At which biaxial strain in the (001) plane does the volume per atom of In4Se3 (Pnnm) reach 27.386 Å³, within 0.060 Å³? We answer this with PET-OMAD-S calculations in UPET. The accessible settings are restricted to 0, +1.2, +2.4 and +3.6 %.

At 0 %, the result is 26.984 Å³. The result so far is too low. Given that stretching a crystal usually gives it more volume, +1.2 % is run next and yields 27.370 Å³. This satisfies the tolerance, and the search is complete after two runs.